Screening crystals that contain strontium by Debye temperature

The task is to find which of 15 crystals that contain strontium has a Debye temperature of 670 K, within 20 K. The Debye temperature is calculated with SevenNet-l3i5 in SevenNet 0.13.0, one candidate at a time.

We begin from the volume per atom of the candidates, available from earlier calculations and listed below.

| candidate | structure | volume per atom (Å³) |
|---|---|---|
| SrHf2PbO6 | Fm-3m | 14.29 |
| SrCaHf2O6 | Imm2 | 13.50 |
| Sr2NbAlO6 | P4/mmm | 12.50 |
| BaSrIrO4 | I4mm | 15.13 |
| Sr2SiGeO6 | Pmma | 10.77 |
| Sr2GePbO6 | Fm-3m | 13.54 |
| BaSrRu2O6 | P4/mmm | 13.03 |
| Ba3SrCl4F4 | I4mm | 23.40 |
| SrCaSn2O6 | Fm-3m | 13.67 |
| Na2SrCdSb2 | Pmc2_1 | 30.07 |
| SrCaWMoO8 | I-4 | 14.47 |
| Ba2SrHf3O9 | P4/mmm | 14.63 |
| Sr2CuAuO4 | C2/m | 15.74 |
| BaSrNF | R3m | 21.53 |
| Sr2TiPbO6 | Fm-3m | 13.94 |

The choice is guided by what earlier results show for crystals that contain strontium: a larger volume per atom usually comes with a lower Debye temperature. The search starts with BaSrRu2O6. Its Debye temperature is 433 K. Since the value is too low, the next candidate is Sr2SiGeO6, with a smaller volume per atom of 10.77 Å³. Its result is 668 K. Since the result is within the tolerance, the search has found its crystal.